Calculations with PBEsol in the unnamed code are used to find the pressure at which the density of La2ScFeO6 (P4/mmm) comes to 6.735 g/cm³, within 0.030 g/cm³. Calculations can be run only at the settings 0, 5, 10 and 20 GPa, so the answer has to be taken from among these values.

At 0 GPa, the first run yields 6.583 g/cm³. It is known that pressure raises the density. As the value obtained so far is too low, the search moves to 10 GPa, and the result there is 6.910 g/cm³. The last two results, joined by a straight line, reach the target at about 4.6 GPa. A run at 5 GPa, the nearest setting, gives 6.753 g/cm³. Since this falls within the tolerance, the search is complete after three runs.

For reference, all of these runs are collected in the following table in the order they were carried out.

```
pressure (GPa)	density (g/cm³)
0	6.583
10	6.910
5	6.753
```